Among films that contain arsenic, one crystal with the wanted work function

The task is to find, among 12 films that contain arsenic, one whose work function equals 4.35 eV to within 0.03 eV. Candidates are calculated one after another with PBEsol, using GPAW.

Earlier calculations provide the mean nearest-neighbour distance of each candidate, as listed below.

| candidate | crystal structure | film | mean nearest-neighbour distance (Å) |
|---|---|---|---|
| Ni2BiAs(11-20) | P-6m2 | 7.6 Å | 2.415 |
| Ga2BiAs(11-20) | R3m | 6.4 Å | 2.537 |
| Co2AsI(11-20) | P-6m2 | 5.4 Å | 2.326 |
| SrAg2As2(100) | P4/nmm | 4.4 Å | 2.664 |
| YAs(001) | rock salt | 11.5 Å | 2.834 |
| CdSnAs2(11-20) | R-3m | 7.9 Å | 2.706 |
| CuAsS(001) | Pnma | 8.1 Å | 2.206 |
| WAs2(100) | C2/m | 7.9 Å | 2.557 |
| AlB3As2P2(010) | Cm | 5.1 Å | 2.019 |
| Mn2As(100) | P4/nmm | 8.9 Å | 2.407 |
| TaNb3AsP3(010) | Cm | 6.7 Å | 2.460 |
| SrCu2As2(100) | I4/mmm | 4.1 Å | 2.521 |

Earlier results for films that contain arsenic show that those with a larger mean nearest-neighbour distance mostly have a smaller work function, and this guides the choice among the candidates.

Beginning with SrCu2As2(100), the work function is found to be 3.46 eV. Since the value is too low, the next candidate should have a smaller mean nearest-neighbour distance. CuAsS(001), with 2.206 Å, gives 4.91 eV. The target should lie near a mean nearest-neighbour distance of 2.328 Å, by a straight line through the last two results. Co2AsI(11-20) has 2.326 Å, the nearest value left. The calculation gives 4.80 eV. The result exceeds the target, and the search turns to a larger mean nearest-neighbour distance. The choice is TaNb3AsP3(010), at 2.460 Å, which yields 4.70 eV. After four runs, the search closes without a match. Taken together with the rule that guided it, the results point to a crystal whose mean nearest-neighbour distance lies between 2.460 Å and 2.521 Å, yet none of the remaining candidates falls in that range. The nearest result was that of TaNb3AsP3(010), at 4.70 eV.